To establish the biaxial strain in the (0001) plane that gives Hf2V (P-3m1) a volume per atom of 19.597 Å³ (tolerance 0.050 Å³), a series of PBE calculations was performed with GPAW. Runs are available at -2, -1, 0, +1 and +2 % and at no other settings.

The first run was performed at 0 % and gave 19.819 Å³.

The current result was too high, and given that stretching a crystal usually gives it more volume, the appropriate next setting was -2 %. This run returned 19.348 Å³.

The last two results, joined by a straight line, point to about -0.9 %. A calculation at the nearest available setting, -1 %, gave 19.589 Å³.

The result is within the tolerance, and no further runs were needed. In total the search took three runs.